The aim is to find the biaxial strain in the (001) plane at which HfN (rock salt) has a maximum zone-centre phonon frequency without LO shift of 514 cm⁻¹, to within 2 cm⁻¹. Runs are made with PET-OMat-S in UPET 0.3.1. Possible runs are restricted to the settings -1.5, -1, -0.5 and 0 %.

A first calculation at -0.5 % gives 487 cm⁻¹. This is too low, and one run does not show which way to go, so a second run is made at 0 %. It gives 474 cm⁻¹. A linear estimate through the two latest runs points to about -1.54 %. Taking the nearest setting, -1.5 %, we obtain 515 cm⁻¹. This is within the tolerance, so the search stops here.